**Biaxial strain in the (010) plane as a control parameter for the band gap of ScAl2GaN4 (Cm)**

This protocol describes a search for the biaxial strain in the (010) plane at which the band gap of ScAl2GaN4 (Cm) equals 2.717 eV within 0.020 eV. All runs use PBEsol in CP2K. In this protocol, the allowed settings are fixed to 0, +0.8, +1.6 and +2.4 %. Intermediate settings cannot be run.

We start at 0 % and obtain 2.896 eV. Because the opening run was made at an extreme setting and already gave a value that is too high, the search can only move in one direction. We continue with +1.6 %, which yields 2.654 eV. The target is enclosed by the runs at 0 % and +1.6 %. We therefore take +0.8 %, between the two, and obtain 2.778 eV. Between +0.8 % and +1.6 % there is no further setting to try. Their results bracket the target of 2.717 eV, but neither lies within the tolerance, so the search stops here. We report +0.8 % as the closest, with 2.778 eV, and note that a linear interpolation places the target at about +1.19 %.